The search covers 11 films with (11-20) faces, looking for a surface energy of 0.16 J/m² within 0.03 J/m². I calculated the surface energy for one candidate at a time, with PBE in GPAW. From earlier calculations, the mean nearest-neighbour distance of each candidate is already known:

```
candidate,crystal structure,film,mean nearest-neighbour distance (Å)
Na3BrCl2(11-20),P-6m2,4.0 Å,2.6698
SiGe2C(11-20),P3m1,5.4 Å,2.0835
SrCuP(11-20),P6_3/mmc,8.3 Å,2.5233
InAs(11-20),wurtzite,4.4 Å,2.6156
GaInBi2(11-20),R-3m,4.3 Å,2.8570
BaAg2S2(11-20),P-3m1,8.8 Å,2.6652
Tl3ICl2(11-20),P-6m2,4.6 Å,3.0432
Si5C(11-20),P3m1,7.2 Å,2.1129
Pb2TeSe(11-20),R-3m,4.5 Å,2.9057
Al2AsP(11-20),P3m1,6.0 Å,2.3777
HfNbCN(11-20),R3m,4.8 Å,2.1628
```

A helpful pattern from earlier work on films with (11-20) faces is that those with a larger mean nearest-neighbour distance mostly have a lower surface energy. We can use that to decide which candidate to try.

1. The search begins with SiGe2C(11-20). Its surface energy is 0.83 J/m².
2. The result is above the target. I therefore moved to a crystal with a larger mean nearest-neighbour distance, namely Al2AsP(11-20) (2.3777 Å), which gives 0.75 J/m².
3. That is too high, so the next candidate should have a larger mean nearest-neighbour distance: InAs(11-20), with a mean nearest-neighbour distance of 2.6156 Å. It gives 0.34 J/m².
4. Drawing a straight line through the last two points, the target should lie near a mean nearest-neighbour distance of 2.7200 Å. The closest remaining candidate is Na3BrCl2(11-20) at 2.6698 Å, which gives 0.15 J/m².

With 0.15 J/m², Na3BrCl2(11-20) is close enough to 0.16 J/m². That makes four runs altogether.